Among 14 crystals of space group R3m, which one reaches a mean nearest-neighbour distance of 1.839 Å, within 0.040 Å? Calculations with TPSS in VASP go through them one at a time.

For every candidate, the mean atomic mass is known in advance, as the table shows.

| candidate | mean atomic mass (u) |
|---|---|
| AlBAs2 | 47 |
| Al3InSb3N | 72 |
| B2PN | 17 |
| Si6Ge7Sn | 57 |
| HfSi4GeN8 | 34 |
| Cd2TeS | 96 |
| InAlN2 | 42 |
| RuSnAs2 | 92 |
| AlInP2 | 51 |
| InBN2 | 38 |
| GaInSb2 | 107 |
| SiSn3 | 96 |
| InBSb2 | 92 |
| SiPb3 | 162 |

For crystals of space group R3m, earlier data suggest the mean atomic mass and the mean nearest-neighbour distance mostly rise together: a higher mean atomic mass usually means a larger mean nearest-neighbour distance. This steers the search.

The search opens with Cd2TeS, and the result is 2.645 Å. The result is above the target. Moving to a lower mean atomic mass, we try B2PN (17 u), which gives 1.695 Å. A straight line through the last two results puts the target at a mean atomic mass of about 29 u. Of the crystals left, HfSi4GeN8 comes nearest, at 34 u, and gives 1.866 Å. This is the crystal we were looking for, found after three runs.